Find the biaxial strain in the (0001) plane for which the static permittivity of LaLuO3 (P3m1) equals 22.5, within 0.1. The calculations use PBEsol and run in VASP 6.6.1. The allowed settings are -0.75, 0, +0.75 and +1.5 %. We cannot run a calculation at any other setting.

Start with 0 %. The calculation returns 21.2.

The value falls short of the target. A second point is needed to see the trend. At -0.75 % we get 20.7.

The last two runs define a straight line. On it, the target lies at roughly +1.95 %. The closest setting we can use is +1.5 %, which gives 22.5.

This is within the tolerance, so the search ends.

We now collect the runs in one table. They appear in the order in which they were made.

```
strain (%),static relative permittivity
0,21.2
-0.75,20.7
1.5,22.5
```